**Searching crystals that contain antimony for one with the wanted Young's modulus**

To find a crystal with a Young's modulus of 83 GPa (within 6 GPa) among 9 crystals that contain antimony, I ran PET-OMat-S calculations in UPET, one candidate after another. The candidates' mean nearest-neighbour distances, from calculations done earlier, are set out in this table:

| candidate | structure | mean nearest-neighbour distance (Å) |
|---|---|---|
| Al2Ga6In4Sb9As3 | Cm | 2.6429 |
| AlGa3Sb2As2 | Fmm2 | 2.5605 |
| Sr2GaSbO6 | Fm-3m | 2.1605 |
| AlGa2InSb4 | P1 | 2.7135 |
| NaHgSb | P4/nmm | 3.0933 |
| Ti3Nb3SnSb | R3 | 2.7074 |
| Ga2In4Sb3As3 | P-4m2 | 2.6683 |
| InNi4Sb | P-6m2 | 2.5227 |
| K2TaSbO6 | P4/mmm | 2.1763 |

Within crystals that contain antimony, earlier results point to a lower Young's modulus for those with a larger mean nearest-neighbour distance in most cases, so I used that as a guide. The first candidate was Sr2GaSbO6, with a Young's modulus of 216 GPa. Since the result is above the target, I picked AlGa3Sb2As2, whose mean nearest-neighbour distance is larger, at 2.5605 Å. It came out at 82 GPa. This crystal fits the target, so no further candidates needed checking.